# TiSiO4 (P2): reaching a target mean nearest-neighbour distance by varying the share of Ti replaced by Zr

At which share of Ti replaced by Zr does the mean nearest-neighbour distance of TiSiO4 (P2) reach 1.7107 Å, within 0.0050 Å? We answer this with calculations using MACE-MPA-0 in MACE. The runs are limited to 0, 33.3, 66.7 and 100 %.

We begin with 33.3 %. This gives 1.6916 Å. Too low so far. A single run cannot show the direction. We therefore try 66.7 %, which gives 1.7014 Å. A straight line through the last two runs reaches the target at about 98 %. The nearest available setting is 100 %. It gives 1.7270 Å. No setting meets the tolerance. The neighbouring settings 66.7 % and 100 % bracket the target of 1.7107 Å. The closest result comes from 66.7 % and is 1.7014 Å. A straight line between the two results gives about 79 % for the target.